I looked for the biaxial strain in the (100) plane that gives CuSnH12N2O6 (P-1) a density of 3.22 g/cm³, allowing 0.01 g/cm³ either way. The calculations use r2SCAN+D3(BJ) in VASP. The available runs cover -3, -1.5, 0, +1.5 and +3 % and nothing in between.

I start at -1.5 % and get 3.28 g/cm³. At this point the value was too high, and it is known that stretching a crystal usually lowers its density. Following that, I tried +1.5 %, which gave 3.14 g/cm³. Drawing a straight line through the last two results puts the target at about -0.2 %. At 0 %, the nearest setting I can use, the result is 3.21 g/cm³. That is within the tolerance, so I ended the search here after three runs.

Below is the full set of runs mentioned above, from first to last.

| strain (%) | density (g/cm³) |
|---|---|
| -1.5 | 3.28 |
| 1.5 | 3.14 |
| 0 | 3.21 |